**Selecting from crystals that contain aluminium by band gap**

Task: find which of 10 crystals that contain aluminium had a band gap of 0.35 eV, within 0.08 eV. The band gap was calculated with PBE in GPAW 26.7.0, one candidate at a time. The crystal structures had been relaxed with PBEsol before these calculations.

The table gives the known mean atomic mass of every candidate.

| candidate | mean atomic mass (u) |
|---|---|
| Al4Sb3P (P-4m2) | 63 |
| Y4AlGaN6 (R3) | 45 |
| LiAlPF (P6_3mc) | 21 |
| Al4Bi2SbP (Pmm2) | 85 |
| YAlN2 (P4/mmm) | 36 |
| AlCoAg2 (P3m1) | 75 |
| Al4CdCo (Pmma) | 47 |
| GaAlAs2 (P3m1) | 62 |
| AlInAg2Se4 (I-4) | 84 |
| YAl2N3 (Cmc2_1) | 31 |

For crystals that contain aluminium, earlier results showed mean atomic mass and band gap moving in opposite directions: where the mean atomic mass was higher, the band gap was mostly smaller. The candidates were chosen accordingly.

Run 1 was on LiAlPF. The band gap came to 1.70 eV. Above target, so the search went to GaAlAs2, whose mean atomic mass of 62 u is higher. Result: 0.80 eV. Fitting a straight line to the last two results pointed to a mean atomic mass of about 82 u. Next was AlInAg2Se4, with 84 u, the nearest available. Result: 0.54 eV. To bring the value down toward the target, a higher mean atomic mass was tried: Al4Bi2SbP, at 85 u, which gave 0.30 eV. The value fell within the tolerance, so the search ended with this crystal.